**A crystal with a chosen refractive index among crystals that contain oxygen**

Which of 9 crystals that contain oxygen has a refractive index of 2.49, within 0.02? The refractive index is calculated for one candidate at a time with PBEsol in VASP. The candidates and their minimum direct gaps, as found in earlier calculations, are these:

| candidate | minimum direct gap (eV) |
|---|---|
| LaPO4 (I4_1/amd) | 5.03 |
| ZrHfO4 (Cmmm) | 3.61 |
| BaCO3 (Pnma) | 4.38 |
| CaSb2O6 (P-31m) | 3.14 |
| ZrHf2O6 (C222) | 4.67 |
| KBaHfNbO6 (F-43m) | 2.41 |
| BaSrTi2O6 (R3m) | 2.07 |
| Hf3GeO8 (Immm) | 2.24 |
| CsNaI2O8 (R-3m) | 2.32 |

Earlier results for crystals that contain oxygen show that those with a larger minimum direct gap mostly have a lower refractive index. This guides the choice among the candidates. First comes KBaHfNbO6, whose refractive index is 2.28. The last value is too low. A smaller minimum direct gap points to BaSrTi2O6, at 2.07 eV, which gives 2.48. This result lies within the tolerance, which identifies the crystal being searched for.